The question here is which of 11 crystals with the rock-salt structure has a Drude plasma energy of 7.078 eV, to within 0.200 eV. I calculated the Drude plasma energy of the candidates one after another with PBEsol, using FLEUR. Table 1 lists the Fermi velocity of each candidate, taken from earlier calculations.

```
candidate  mean Fermi velocity (×10⁵ m/s)
ScSe                                  6.7
HfN                                  11.0
TiN                                   7.3
ZrC                                   5.6
ScS                                   7.6
InSe                                  8.8
LaTe                                  6.4
LaS                                   7.1
HfB                                   7.0
InTe                                 10.2
ScSb                                  6.9
```

For crystals with the rock-salt structure, previous results indicate that the Drude plasma energy is mostly higher when the Fermi velocity is higher. This guided my selection.

I started the search with ScSb, whose Drude plasma energy came out as 3.036 eV. Since the result is below the target, the next candidate was InTe, with a higher Fermi velocity of 10.2 ×10⁵ m/s. This gave 6.892 eV. This agrees with 7.078 eV within the tolerance, so no further candidates needed to be examined.